### Locating the pressure that yields a desired lattice parameter a for CsAu (CsCl type)

This section locates the pressure at which the calculated lattice parameter a of CsAu (CsCl type) equals 4.19 Å, within 0.01 Å. All runs use r2SCAN in VASP. Only the settings 0, 1, 2 and 4 GPa are admissible for the calculations.

The search begins at 0 GPa, with a result of 4.28 Å.

The value obtained so far is too high. It is known that pressure usually shortens the lattice parameters, so the search moves to 2 GPa and obtains 4.13 Å.

From a straight line through the last two runs, the target lies near 1.2 GPa. Running at the nearest setting, 1 GPa, yields 4.19 Å.

The result is close enough to the target of 4.19 Å, so no further runs are needed.